We want to find the biaxial strain in the (0001) plane at which SiC (wurtzite) has a band gap of 2.378 eV, within 0.020 eV. To find it, we use calculations with PBE, carried out in VASP. Calculations are available only at the following settings: -1.5, -0.75, 0, +0.75 and +1.5 %.

We start at 0 % and obtain 2.303 eV. This is too low, and a single run does not show which way to go. So a second run is made at +0.75 %. It gives 2.389 eV. This lies close enough to the target, and we stop here.